Calculations with PET-MAD-S 1.6, carried out in UPET for one candidate after another, are used to find which of 14 crystals that contain phosphorus has a Debye temperature of 445.95 K within 10.00 K.

The table below lists the mean atomic mass of each candidate, which is already known.

| candidate | mean atomic mass (u) |
|---|---|
| AlGa3Sb2P2 (Amm2) | 67.7 |
| Al3B2AsP4 (R3m) | 30.1 |
| Ga2In2SbAsP2 (P1) | 78.5 |
| Al6InAs6P (Imm2) | 54.1 |
| Zn2Cu2SiSn3P8 (C2) | 55.6 |
| Zn2Ge2SbAsP2 (P1) | 66.8 |
| Hg2GeSnSb3P (P1) | 123.6 |
| Al2BAsP2 (P3m1) | 33.6 |
| AlGaInSb2P (C222_1) | 81.0 |
| GaIn2AsP2 (P3m1) | 72.7 |
| InBSbP (P3m1) | 69.6 |
| AlGa3Bi3P (Cm) | 111.8 |
| Al4SbP3 (P-43m) | 40.3 |
| Al2PN (Cm) | 24.7 |

For crystals that contain phosphorus, earlier results link a higher mean atomic mass to a lower Debye temperature in most cases. The choice of the next candidate follows this rule. The search starts with Al6InAs6P. Its Debye temperature is 366.49 K. Since the value falls short of the target, the search moves to Al2BAsP2, whose mean atomic mass of 33.6 u is lower. Its result is 556.75 K. A straight line through the last two results puts the target at a mean atomic mass of about 45.5 u. Of the crystals left, Al4SbP3 comes nearest, at 40.3 u, and gives 433.59 K. In this case the search yields no crystal that meets the requirement. According to the calculations and the rule that directed the choice of candidates, the mean atomic mass sought lies between 33.6 u and 40.3 u. None of the untried crystals has a value there. The closest of the results, 433.59 K, was obtained for Al4SbP3 in the course of three runs.